Crystals that contain titanium selected by their formation energy

Using HSE06 in the unnamed plane-wave code, we calculate the formation energy of 11 crystals that contain titanium one at a time until one reaches -2.987 eV/atom, within 0.100 eV/atom. The volume per atom of every candidate is already known from earlier calculations and is collected below.

```
candidate         volume per atom (Å³)
ZrTiV2O8 (P1)                     10.5
Ti5Ni3 (P4/mmm)                   14.2
HfTi3O8 (Immm)                    10.9
Ti2WSi2 (P4/mbm)                  14.5
TiSn (NiAs type)                  22.0
TiCu4Ru (F-43m)                   12.7
TiZn2GeO6 (R3)                     9.8
Ti3SbO2 (P-3m1)                   12.6
Ti2RuMoN2 (Imm2)                  11.4
Ti3Co4Pt (R-3m)                   12.5
Ti2Nb4C3 (P-3m1)                  13.6
```

Earlier results give a useful pointer here: among crystals that contain titanium, those with a larger volume per atom tend, in most cases, to have a higher formation energy as well.

For Ti3Co4Pt, the first candidate, the calculated formation energy is -0.206 eV/atom. This is too high, so a crystal with a smaller volume per atom is chosen next: ZrTiV2O8, with a volume per atom of 10.5 Å³. It gives -2.951 eV/atom. Since this result falls within the tolerance, this is the crystal that was sought, found after two runs.